Task: find the biaxial strain in the (0001) plane at which the band gap of Cd2GeSnO6 (R3) reaches 0.499 eV, within 0.007 eV. Each run calculates the band gap with PBE+D3+SOC in SIESTA. All calculations use structures relaxed earlier with PBE. The available settings are -1, -0.5, 0, +0.5 and +1 %. Runs at other settings are not possible.

The search starts at -0.5 % with a result of 0.535 eV.

The value is too high. With only one run the direction is unknown, so the next run probes 0 % and gives 0.499 eV. This is within the tolerance, so the search ends.